# Finding the strain along [0001] under uniaxial stress that gives Nb4MnS8 (P6_3/mmc) a chosen mean nearest-neighbour distance

For Nb4MnS8 (P6_3/mmc), we search for the strain along [0001] under uniaxial stress that brings the mean nearest-neighbour distance to 2.3901 Å, allowing a deviation of 0.0010 Å. All runs use PBEsol in the unnamed plane-wave code. Only the following settings are available for runs: -3, -2, -1 and 0 %.

The first run, at 0 %, gives 2.4040 Å.

Here stretching a crystal usually moves its atoms apart. With the value so far too high, that places the next run at -1 %, and the result there is 2.3972 Å.

If the value changes linearly, the target lies at about -2.0 %. So we take -2 %, the nearest setting, and find 2.3901 Å.

The value falls within the tolerance, so no further runs are needed. In all, the search took three runs.